Here it is shown how one of 11 crystals that contain boron can be found with a formation energy within 0.0800 eV/atom of 0.9058 eV/atom. Each calculation is made with rev-vdW-DF2 in Quantum ESPRESSO and covers a single candidate. Before the search is started, the known values of volume per atom for the candidates are listed, taken from earlier calculations.

| candidate | structure | volume per atom (Å³) |
|---|---|---|
| AlBP2 | C2/m | 14.657 |
| AlB3PN3 | P-6m2 | 13.167 |
| BSb | P-6m2 | 23.046 |
| AlB2N3 | Fmm2 | 10.891 |
| AgAuB2C2 | P-3m1 | 11.221 |
| InB3As2N2 | Pmm2 | 14.614 |
| SnB4C2 | R3m | 9.430 |
| AlB3PN3 | Imm2 | 11.437 |
| BSbAs2 | P3m1 | 22.904 |
| AlB7N8 | Amm2 | 9.412 |
| Al2B2PN3 | P-6m2 | 15.262 |

Among crystals that contain boron, a larger volume per atom has mostly been found together with a higher formation energy in earlier results. The search is guided by this rule.

The search is started with AgAuB2C2. Its formation energy comes out as 0.3232 eV/atom.

A larger volume per atom should bring the value up, so InB3As2N2 is chosen, with 14.614 Å³. Its result is 0.3590 eV/atom.

The result lies below the target. For this reason Al2B2PN3 is taken next, as its volume per atom is larger (15.262 Å³). A value of 0.9452 eV/atom is obtained.

This result lies within the tolerance, and the search among the crystals is stopped here after three runs.